Finding the pressure that gives WS3 (P6/mmm) the wanted lattice parameter c

The aim is to locate the pressure for which WS3 (P6/mmm) has a lattice parameter c of 4.605 Å, accurate to 0.003 Å, and unnamed-code calculations at the PBEsol level serve this purpose. Only the settings 0, 1, 2, 3 and 4 GPa are accessible to the calculations, which restricts the comparison to these points.

Starting at 0 GPa, one obtains 4.636 Å. The result so far was too high, and since pressure usually shortens the lattice parameters, the next run used 2 GPa, which gave 4.604 Å. As this result falls within the tolerance around the target of 4.605 Å, the search stopped at this point. Interpolated between the runs, the setting for a value of precisely 4.605 Å is about 1.94 GPa.